Which of 14 point defects in crystals that contain silicon has a substitution energy of 1.2 eV, within 0.1 eV? The substitution energy is determined for one candidate at a time with VASP using PBEsol.

For each of the candidates, the change in volume per atom has already been calculated in earlier work, and these values are collected in the table below.

| candidate | crystal structure | defect | change in volume (%) |
|---|---|---|---|
| Si9Ge | R3m | As-doped, cell of 40 atoms | 0.006 |
| V6GaSi | Pm-3 | Ge-doped, cell of 32 atoms | -0.137 |
| Mg2SiSnN4 | I-4 | In-doped, +3% biaxial strain in the (001) plane, cell of 32 atoms | 3.587 |
| SiGe3O8 | R-3 | Ga-doped, cell of 24 atoms | 1.019 |
| SnSiO4 | Cmmm | Ga-doped, cell of 24 atoms | -2.073 |
| Ti3VSi8 | C222 | Hf-doped, cell of 24 atoms | 1.903 |
| Ni2SiO4 | spinel | Al-doped, cell of 28 atoms | 0.523 |
| TaSi3C4 | P3m1 | N-doped, cell of 32 atoms | -0.717 |
| W3Si5Ge | Cm | Al-doped, cell of 27 atoms | 0.531 |
| Si2GeSn | P-4m2 | Bi-doped, cell of 32 atoms | 2.701 |
| BaSi2 | P4_332 | La-doped, cell of 24 atoms | -1.580 |
| ZnCu2SiSe4 | I-4 | Ga-doped, cell of 32 atoms | 0.601 |
| TiNiSi2 | P4/mmm | Nb-doped, cell of 32 atoms | 0.718 |
| Sc2AlSi2 | P4/mbm | Tl-doped, cell of 30 atoms | 1.457 |

Among point defects in crystals that contain silicon, earlier results indicate that a larger change in volume per atom mostly goes together with a higher substitution energy, which served as a guide in selecting the next candidate.

The search starts with As-doped Si9Ge, for which the calculation gives 0.3 eV.

The value lies below the target, which points to a candidate whose change in volume per atom is larger. For Ga-doped SiGe3O8, with 1.019 %, the result is 0.7 eV.

Joining the last two results by a straight line suggests a change in volume per atom near 2.285 %. The nearest remaining candidate is Hf-doped Ti3VSi8, with 1.903 %, for which the result is 0.4 eV.

The value for Hf-doped Ti3VSi8 departs from the target rather than approaching it, a reminder that the change in volume per atom is not the only factor involved. Since the target is undershot, the next candidate is Bi-doped Si2GeSn, whose change in volume per atom is larger at 2.701 %, and it returns 1.2 eV.

This crystal is therefore the one that was sought, and the search ended there.